Adjusting biaxial strain in the (0001) plane to reach a target mean nearest-neighbour distance in SnO2 (P6_3mc)

This search looks for the biaxial strain in the (0001) plane that brings the mean nearest-neighbour distance of SnO2 (P6_3mc) to 2.1292 Å within 0.0020 Å. All runs use PBE+D3(BJ) in VASP. For now, the runs are limited to the settings 0, +1.5, +3 and +4.5 %.

At 0 %, the first result is 2.1170 Å. The value so far is too low. Because stretching a crystal usually moves its atoms apart, the next run uses +3 %, which gives 2.1440 Å.

Using a straight line through the two latest results gives about +1.4 %, and the run at +1.5 %, the nearest setting, gives 2.1305 Å. Being within the tolerance, this result concludes the search.